The aim is to find the biaxial strain in the (001) plane at which the density of BiO2 (C2/c) reaches 9.148 g/cm³, within 0.010 g/cm³. This is determined with r2SCAN calculations in VASP. Runs are available at 0, +1, +2 and +3 % and at no intermediate or further settings.

Starting at +3 %, the calculated value is 9.050 g/cm³. It is known that stretching a crystal usually lowers its density. With the current value too low, this points to +1 % as the next setting. The run gave 9.241 g/cm³.

From the last two runs, a linear estimate gives roughly +2.0 %. The next run is therefore at +2 %, the nearest possible setting, and gives 9.148 g/cm³. Since this is close enough to 9.148 g/cm³, the search is complete.